Finding a match for a specified density among crystals that contain iridium

To find a crystal among 13 crystals that contain iridium whose density equals 18.157 g/cm³ within 0.500 g/cm³, we calculated the density candidate by candidate using PBE in the unnamed code.

For all candidates, the mean atomic mass is available in advance and is summarized below.

| candidate | mean atomic mass (u) |
|---|---|
| Al3GaIr (Pm-3m) | 68.6 |
| IrSe (zinc blende) | 135.6 |
| TlPdIr (P-62m) | 167.7 |
| IrRuSi3 (P6mm) | 75.5 |
| Cu3AgPd4Pt2Ir2 (Cm) | 124.9 |
| IrRu2 (cubic Laves) | 131.5 |
| CsLiIr (P4/nmm) | 110.7 |
| BeIr3 (Cu3Au type) | 146.4 |
| Rh2Ir (P-6m2) | 132.7 |
| IrC3 (Im-3m) | 57.1 |
| Ir4Ru (P6_3/mmc) | 174.0 |
| Rh2Ir (P-3m1) | 132.7 |
| Ga3Ir2 (Pm-3m) | 118.7 |

The choice of candidates was guided by earlier results for crystals that contain iridium, in which a higher mean atomic mass mostly goes together with a higher density.

The first candidate, Cu3AgPd4Pt2Ir2, gives a density of 14.142 g/cm³. The value falls short of the target, and we therefore selected BeIr3, whose mean atomic mass of 146.4 u is higher. Its calculation gives 18.042 g/cm³. Its value matches the target of 18.157 g/cm³ within the tolerance, so this is the crystal that was sought.